The question is which of the 11 crystals of space group C222 reaches a minimum direct gap of 3.050 eV within 0.200 eV. Each candidate gets its own calculation with LDA in GPAW 26.7.0. The geometries come from an earlier relaxation with PBEsol. The candidates and their known mean atomic mass are as follows:

```
candidate,mean atomic mass (u)
AlGa2In3P6,58.1
HfSi2O6,36.7
Si2GeO6,25.0
ZrSi2O6,27.0
WSi2O6,37.3
ZnBe2H6,9.9
SnC2O6,26.5
Ba2YTaF12,48.3
TiGe2O6,32.1
Al2GaP3,36.1
TiSi2O6,22.2
```

In crystals of space group C222, mean atomic mass and minimum direct gap mostly move in opposite directions, according to earlier results. So a higher mean atomic mass points to a smaller minimum direct gap. This guides the choice.

The first candidate is Al2GaP3. Its minimum direct gap comes out at 1.498 eV. This is below the target. A candidate with a lower mean atomic mass is needed, and Si2GeO6 (25.0 u) is chosen. It gives 4.562 eV. Joining the last two results with a straight line gives a target mean atomic mass of about 30.5 u. Next is TiGe2O6, the closest left at 32.1 u. It gives 4.099 eV. Nothing was found in three runs. By the search rule and the results so far, the mean atomic mass of the wanted crystal lies between 32.1 u and 36.1 u. No candidate left to try falls there. The closest was TiGe2O6's, 4.099 eV.